Which of 11 crystals with the zinc-blende structure had a volume per atom of 35.55 Å³, within 0.90 Å³? To find out, we calculated the volume per atom of one candidate at a time, using PBE+D3(BJ) in VASP. Before starting, we collected the known mean atomic mass of each candidate in a table.

```
candidate  mean atomic mass (u)
CuO                        39.8
HgS                       116.3
TiB                        29.3
CdSe                       95.7
BP                         20.9
BeS                        20.5
CdTe                      120.0
GaN                        41.9
GaP                        50.3
InSb                      118.3
CdS                        72.2
```

Our choice was guided by earlier results for crystals with the zinc-blende structure. In those, a higher mean atomic mass had mostly come with a larger volume per atom.

We began with TiB and obtained a volume per atom of 14.74 Å³. This was too low, so next we chose a crystal with a higher mean atomic mass: CdTe, whose mean atomic mass is 120.0 u. It gave 34.67 Å³. This was the crystal we had been looking for, so the search stopped here.